Target: shear modulus = 54.1 GPa ± 4.0 GPa. Candidates: 14 crystals that contain scandium. Method: PET-OMAD-S in UPET 0.3.1, one candidate per run.

For each candidate, the formation energy is available from earlier calculations. The values are these:

| candidate | structure | formation energy (eV/atom) |
|---|---|---|
| Sc3AlC | Pm-3m | -0.626 |
| Sc3Al2GaN6 | Cm | -1.408 |
| Sc4AlInN6 | Cmmm | -1.507 |
| ScAl2GaN4 | P-42m | -1.258 |
| Sc2PbTe4 | Pnma | -0.956 |
| Y2Sc4AlGaN8 | Fmmm | -1.610 |
| ScAl4GaN6 | P3m1 | -1.347 |
| YSc2GaN4 | I4/mmm | -1.450 |
| Sc6Al3GaN10 | Amm2 | -1.571 |
| ScTaIn2As2 | F222 | -0.248 |
| ScGa2In3N6 | Cm | -0.451 |
| Y3Sc2GaN6 | P3m1 | -1.599 |
| LuScPt2Bi2 | R3m | -0.952 |
| ScNbSn4 | F222 | -0.339 |

Among crystals that contain scandium, a higher formation energy has in earlier results mostly gone with a lower shear modulus. The choice of candidates follows this rule.

1. YSc2GaN4 is calculated first. Its shear modulus is 119.2 GPa.
2. The value is above the target, which calls for a higher formation energy. Sc3AlC, at -0.626 eV/atom, gives 81.8 GPa.
3. Since the value lies above the target, ScTaIn2As2 is chosen for its higher formation energy of -0.248 eV/atom. It yields 55.2 GPa.

The tolerance is met, and this crystal is the one looked for. The search took three runs.